The question here is which of 11 crystals with the zinc-blende structure has a band gap of 1.108 eV, to within 0.060 eV. We calculate the band gap for one candidate at a time with WC in Elk. For the structures, we used geometries relaxed with r2SCAN.

The table below gives the mean atomic mass of each candidate, which is already known.

| candidate | mean atomic mass (u) |
|---|---|
| PdTe | 117 |
| CuCl | 49 |
| AlP | 29 |
| SnC | 65 |
| HgS | 116 |
| GaP | 50 |
| InSb | 118 |
| HgSe | 140 |
| CdSe | 96 |
| MgS | 28 |
| SiSn | 73 |

Previous results for crystals with the zinc-blende structure point to a trend: a higher mean atomic mass mostly comes with a smaller band gap. The search follows this trend.

For InSb, the first candidate, the calculated band gap is 0.000 eV. Too low, then, so we look for a lower mean atomic mass and pick SiSn (73 u). The result is 0.420 eV. The value falls short of the target, which points to a lower mean atomic mass. The next candidate is CuCl, with 49 u, giving 0.468 eV. Since the value is too low, a crystal with a lower mean atomic mass comes next. That is MgS, at 28 u, and it yields 3.277 eV. The result is too high. Choosing a higher mean atomic mass, we take AlP, whose mean atomic mass is 29 u, and get 1.461 eV. Across five runs, nothing turned up. The results and the search rule together point to a mean atomic mass somewhere between 29 u and 49 u, and no remaining candidate has a value there. Of those calculated, AlP came closest, with 1.461 eV.